## Setting the band gap of AlGaAsP (Pm) by varying the strain along [010] under uniaxial stress

Using GPAW 26.7.0 with PBE, runs at several settings were made to find the strain along [010] under uniaxial stress at which the band gap of AlGaAsP (Pm) is 0.946 eV, within 0.020 eV. Before these calculations, the structures of the crystals had been relaxed with a different method, PBEsol. Only the settings -4.5, -3, -1.5 and 0 % were available for the runs.

Starting at 0 %, the calculation returns 1.245 eV.

Run one used an end setting and came out too high. That leaves settings on one side only. Next is -3 %, which gives 0.948 eV. Since this result lies within the tolerance, the search was complete after two runs.